The question was which of 9 crystals of space group F-43m reaches a maximum zone-centre phonon frequency without LO shift of 978.03 cm⁻¹ within 30.00 cm⁻¹, and we answered it by calculating one candidate at a time with PBEsol in Quantum ESPRESSO 7.5. The mean nearest-neighbour distance of every candidate is available from earlier calculations and is collected here.

```
candidate	mean nearest-neighbour distance (Å)
ZrSiO4	1.68
HfSiO4	1.68
TiSiO4	1.65
Si4GePbN8	1.90
Li2GaAu	2.66
TiSi5N8	1.85
Li2GaPd	2.60
LiTlGeF6	1.98
LiHfAlPd	2.72
```

In earlier results for crystals of space group F-43m, the maximum zone-centre phonon frequency without LO shift was mostly lower where the mean nearest-neighbour distance was larger. The search uses this as a guide.

We started with TiSiO4, which gives 1073.34 cm⁻¹. This is too high, so we turned to a crystal with a larger mean nearest-neighbour distance: TiSi5N8, whose mean nearest-neighbour distance is 1.85 Å, gives 983.05 cm⁻¹. This lies within the tolerance around the target of 978.03 cm⁻¹, so this crystal is the one sought, found after two runs.